**Density of WMoTe4 (P-3m1) as a function of biaxial strain in the (0001) plane**

WMoTe4 (P-3m1): the biaxial strain in the (0001) plane that gives a density of 8.413 g/cm³ within 0.020 g/cm³ is sought. Each run uses rev-vdW-DF2 in VASP. The grid of settings is fixed at -1, 0, +1 and +2 %, so every run has to use one of these.

First run at 0 % gives 8.607 g/cm³. Current result: too high. Because stretching a crystal usually lowers its density, +1 % is the setting to try next. The run gives 8.482 g/cm³. A straight line through the last two runs reaches the target near +1.6 %. Nearest available setting +2 % gives 8.358 g/cm³. Result of the search: no setting fits. The neighbours +1 % and +2 % bracket 8.413 g/cm³, but both lie outside the tolerance. Closest is +2 % with 8.358 g/cm³. A straight line through both results crosses 8.413 g/cm³ at roughly +1.6 %.